Worked exercise: using PBEsol in VASP 6.6.1, determine the strain along [0001] under uniaxial stress for which the basal-plane Drude plasma energy of Sc (hcp) equals 3.45 eV to within 0.01 eV. The settings at which a run can be made are -4.5, -3, -1.5 and 0 %, and none besides.

The first run, at 0 %, gives 3.22 eV. With the first run made at a limit of the range and its value too low, settings on only one side are left for consideration. -3 % is selected next. The result is 3.40 eV. A linear estimate from the last two runs puts the target at roughly -3.8 %. The nearest setting we can use is -4.5 %, and there the result is 3.45 eV. That result is close enough to the target of 3.45 eV, and the search ends after three runs.